# GaInTe2 (I222): pressure required for a target volume per atom

The task is to find the pressure that brings the volume per atom of GaInTe2 (I222) to 28.5 Å³, within 0.2 Å³, with r2SCAN calculations in GPAW. No settings other than 0, 1, 2, 3 and 4 GPa were accessible to the calculations.

Starting at 0 GPa, the result is 30.7 Å³. Since pressure lowers the volume per atom and the present value is too high, 2 GPa is the natural next setting. It yields 28.6 Å³. This lies within the tolerance, and the search ends after two runs.